## Finding the biaxial strain in the (001) plane that gives Ga3In2As5 (Imm2) a chosen volume per atom

Our target is a volume per atom of 24.64 Å³ for Ga3In2As5 (Imm2), within 0.03 Å³. We vary the biaxial strain in the (001) plane and calculate each setting with PET-OMAD-S in UPET. The answer has to come from a fixed set of settings, because runs are possible only at -2.4, -1.6, -0.8 and 0 %.

Our first setting is 0 %. It gives 24.82 Å³.

The value so far is too high. Since stretching a crystal usually gives it more volume, we move to -1.6 %, which gives 24.43 Å³.

A straight line through the last two runs reaches the target at about -0.74 %. The nearest available setting is -0.8 %, which gives 24.63 Å³.

This is within the tolerance, so the search stops here.